At what biaxial strain in its plane does WMoTe4 (single layer) reach an ionisation energy of 4.83 eV, within 0.01 eV? Calculations with PBEsol in VASP 6.6.1 can answer that, as follows. The set of settings is fixed at -1.2, 0, +1.2 and +2.4 %, and runs outside that set are not possible.

The first calculation is at +2.4 % and yields 4.95 eV. At an end of the range, the first value was too high. There is nothing further out to try, so the search steps inward to 0 %, where the value is 4.85 eV. The change was in the right direction, only too small. Continuing to -1.2 % gives 4.80 eV. The neighbouring settings -1.2 % and 0 % give results on either side of 4.83 eV, but both miss the tolerance, and there is nothing in between to try. The better of the two is 0 %, with 4.85 eV. Linear interpolation between them suggests the target would be reached at about -0.5 %.

Below is a summary of the runs discussed so far, listed in the order they were done.

\begin{tabular}{lr}
\hline
strain (\%) & ionisation energy (eV) \\
\hline
2.4 & 4.95 \\
0 & 4.85 \\
-1.2 & 4.80 \\
\hline
\end{tabular}